To find the pressure at which CoNiRuSi6 (I4mm) has a mean nearest-neighbour distance of 2.3295 Å (within 0.0010 Å), I ran a series of PET-OMat-S calculations with UPET. The calculations can only be done at 0, 1.5, 3, 4.5 and 6 GPa, not at values in between.

Starting at 0 GPa, the calculation yields 2.3455 Å. Because pressure usually brings the atoms closer together, a result that is too high points toward 3 GPa. Running that setting gives 2.3297 Å. That falls within the tolerance, so no further runs are needed.